# Adjustment of biaxial strain in the (001) plane to reach a set density for Bi4Sb2Te9 (C2/m)

For Bi4Sb2Te9 (C2/m), the biaxial strain in the (001) plane giving a density of 7.29 g/cm³, to within 0.01 g/cm³, was sought through a series of calculations with PBE+D3(BJ) in VASP 6.6.1. Calculations could be carried out only at 0, +1.5, +3 and +4.5 %.

At +1.5 %, the starting point, the result was 7.38 g/cm³.
The result up to this point was too high. Because stretching a crystal usually lowers its density, the setting was changed to +3 %. This gave 7.29 g/cm³.
With this value inside the tolerance, the search was complete after two runs.